Using GPAW with PBEsol, we locate the strain along [1-100] under uniaxial stress at which Si3Ge3N8 (P-6) reaches a density of 4.300 g/cm³ to within 0.004 g/cm³. The available settings are limited to -1.5, 0, +1.5 and +3 %.

Our starting point is 0 %, with a result of 4.272 g/cm³.

We know that stretching a crystal usually lowers its density. As the present value is too low, the search continues with −1.5 % and obtains 4.299 g/cm³.

This lies within the tolerance of the target, and the search ends here.